We seek, among 11 crystals of two elements, a crystal whose minimum direct gap equals 1.51 eV to within 0.06 eV. Each candidate is computed in turn with PBE in FLEUR MaX-R8.1. Geometry relaxation had been carried out with rev-vdW-DF2 before these calculations.

Each candidate's mean atomic mass, available beforehand, is tabulated below.

```
candidate,mean atomic mass (u)
GaTe (P-6m2),98.7
WS2 (P6_3/mmc),82.7
MoSe2 (P6_3/mmc),84.6
WS2 (R3m),82.7
WSe2 (P6_3/mmc),113.9
BN (P6_3/mmc),12.4
GaTe (R3m),98.7
WO2 (R3m),71.9
HfSe2 (CdI2 type),112.1
MoS2 (P6_3/mmc),53.4
WTe2 (P6_3/mmc),146.3
```

The choice of candidates relies on a trend from earlier results for crystals of two elements: a higher mean atomic mass mostly goes with a smaller minimum direct gap.

1. Starting with GaTe (P-6m2) yields 0.45 eV.
2. A lower mean atomic mass is needed, and MoS2 (53.4 u) is calculated next, returning 1.66 eV.
3. A straight line through the last two results puts the target at a mean atomic mass of about 59.0 u. Closest among those left is WO2 (71.9 u), which gives 1.51 eV.

Since this agrees with the target of 1.51 eV, the search ends with this crystal.